Biaxial strain in the (010) plane required for a given mean nearest-neighbour distance of FeRuS4 (P2/m)

Problem: find the biaxial strain in the (010) plane at which the mean nearest-neighbour distance of FeRuS4 (P2/m) reaches 2.253 Å within 0.001 Å. The mean nearest-neighbour distance is calculated with PBEsol in ABINIT 10.8.3. Only the settings 0, +0.5, +1 and +1.5 % can be computed.

Run 1: at 0 %, result 2.234 Å. Present result: too low. Relevant relation: stretching a crystal usually moves its atoms apart. Next setting: +0.5 %. Result at +0.5 %: 2.241 Å. The linear estimate based on the last two runs is +1.36 %. At +1.5 %, the nearest setting available, the result is 2.253 Å. With this result the target of 2.253 Å is reached within the tolerance, and the search stops.